The question addressed here is which of 13 crystals that contain iron has a Debye temperature of 413 K, within 7 K. The Debye temperature is calculated with SevenNet-l3i5 in SevenNet, one candidate at a time. The following table lists the volume per atom of the candidates, taken from earlier calculations.

| candidate | volume per atom (Å³) |
|---|---|
| FeCo2Pt (P2/m) | 12.6 |
| FeNiPt2 (P-6m2) | 13.6 |
| MnFeCo3Ni3 (P4mm) | 10.9 |
| MnFe6 (C2/m) | 10.8 |
| VFeSb (half-Heusler) | 16.2 |
| ZrFeP (P-62m) | 14.2 |
| FeCoNiPd (P2/m) | 12.3 |
| FeCoPt6 (P4mm) | 14.6 |
| Fe3Ni7PdPt (Pmmm) | 11.9 |
| Fe3Co2Ni (P-3m1) | 11.0 |
| FeRhSi (P-62m) | 13.6 |
| MnFeCoPt (Pmmm) | 12.5 |
| MnFeCo6 (P4/mmm) | 10.7 |

The choice is guided by earlier results for crystals that contain iron, in which those with a larger volume per atom mostly have a lower Debye temperature.

The search begins with FeCoPt6, which gives 300 K.

As the value falls short of the target, the next candidate is chosen with a smaller volume per atom. This is Fe3Ni7PdPt (11.9 Å³), which yields 413 K.

This crystal is the one looked for, and no further candidates need to be examined.